Among 15 crystals that contain bismuth, one with a shear modulus of 34 GPa is sought. The tolerance is 2 GPa. Candidates are calculated one after the other with PET-OMat-S in UPET 0.3.1. For each candidate, the mean nearest-neighbour distance is known from previous calculations. The table collects these values.

| candidate | structure | mean nearest-neighbour distance (Å) |
|---|---|---|
| K3TaBi2O9 | P4/mmm | 2.2392 |
| Sn6BiAs3 | R-3m | 2.9621 |
| Al4BiSb3 | Cm | 2.7089 |
| TaNb3Ge4Bi2Sb2 | I4mm | 2.7977 |
| Al5In3Bi2Sb4P2 | Cm | 2.6054 |
| AuBi | NiAs type | 2.9329 |
| GeBi2Te2Se2 | R-3m | 2.9595 |
| NiCuSnBi | P3m1 | 2.5919 |
| AlGa2BiP4 | Pm | 2.4169 |
| CaPbBi2 | P4/mmm | 3.4899 |
| GaNi6Bi | Pmm2 | 2.5288 |
| Y3ScPt4Bi4 | P-43m | 2.8712 |
| NiCuSnBi | Pmm2 | 2.5896 |
| NbGaBi | Cc | 2.8271 |
| YMgBiSb | P4/nmm | 3.1110 |

Earlier results cover crystals that contain bismuth. In them, a lower shear modulus usually accompanies a larger mean nearest-neighbour distance. That trend guides which candidate comes next.

1. The first candidate is GaNi6Bi. Its shear modulus comes out at 41 GPa.
2. Too high. The next pick is Al5In3Bi2Sb4P2, whose mean nearest-neighbour distance is larger, at 2.6054 Å. The result is 24 GPa.
3. A straight line through the last two results puts the target at a mean nearest-neighbour distance of about 2.5603 Å. Of the remaining candidates, NiCuSnBi (Pmm2) comes nearest, at 2.5896 Å. It gives 34 GPa.

It matches the target of 34 GPa. The search stops after three runs.